# Share of Ge replaced by Si as a means of setting the formation energy of BaZrAl4Ge4 (P2/m)

This study identifies, by calculation, the share of Ge replaced by Si required for the formation energy of BaZrAl4Ge4 (P2/m) to equal −0.2387 eV/atom within 0.0030 eV/atom. All runs use vdW-DF-C09 as implemented in SIESTA 5.4.2. The settings considered here are limited to 0, 25, 50, 75 and 100 %.

An initial run at 0 % yields −0.2993 eV/atom. Because the first run, performed at the limiting setting, fell short of the target, the search is confined to one side, and 50 % is evaluated next, yielding −0.2603 eV/atom. From a linear estimate through the last two points, the target should lie at roughly 78 %. At 75 %, the closest available setting, we obtain −0.2505 eV/atom. The direction of the last step was correct but its size too small. Continuing to 100 % gives −0.2380 eV/atom. The result agrees with −0.2387 eV/atom to within the tolerance, so the search ends here, after four runs in total.

The table below collects every run reported here, in the sequence in which it was performed.

```
share replaced (%),formation energy (eV/atom)
0,-0.2993
50,-0.2603
75,-0.2505
100,-0.2380
```